**Tuning the maximum zone-centre phonon frequency without LO shift of ZrSiO4 (I4_1/amd) by biaxial strain in the (110) plane**

The task is to find the biaxial strain in the (110) plane at which ZrSiO4 (I4_1/amd) has a maximum zone-centre phonon frequency without LO shift of 950.3 cm⁻¹, within 3.0 cm⁻¹. The runs use r2SCAN+D3(BJ) in the unnamed plane-wave code. Only the following settings are available: 0, +1.5, +3 and +4.5 %.

The search begins at 0 %, with a result of 1020.5 cm⁻¹. A value that is too high at an end setting leaves one direction open. The search takes that direction. +1.5 % gives 997.9 cm⁻¹. The last two runs define a straight line. It hits the target near +4.7 %. The run at +4.5 %, the nearest setting, gives 952.0 cm⁻¹. The target was 950.3 cm⁻¹. This result is within the tolerance, so the search ends.